For Ga2InN3 (P3m1), we search for the biaxial strain in the (0001) plane that gives an in-plane stress of -6.24 GPa, with a tolerance of 0.60 GPa. The calculations use PET-OMat-S in UPET 0.3.1. You can pick from -2, -1, +1 and +2 %, and no other settings are possible for the runs.

The first setting is +2 %, which gives 5.86 GPa. A value that is too high has to be corrected, and because more stretching needs more tensile stress, the correction means going to -1 %. That run gives -3.05 GPa. A linear estimate from the last two runs points to about -2.1 %. We take -2 %, the closest available setting, and get -6.51 GPa. This value is close enough to the target, and we stop after three runs.

To keep track of what was done, the runs are summarised here in the order they were made.

```json
[
  {"strain (%)": 2, "in-plane stress (GPa)": 5.86},
  {"strain (%)": -1, "in-plane stress (GPa)": -3.05},
  {"strain (%)": -2, "in-plane stress (GPa)": -6.51}
]
```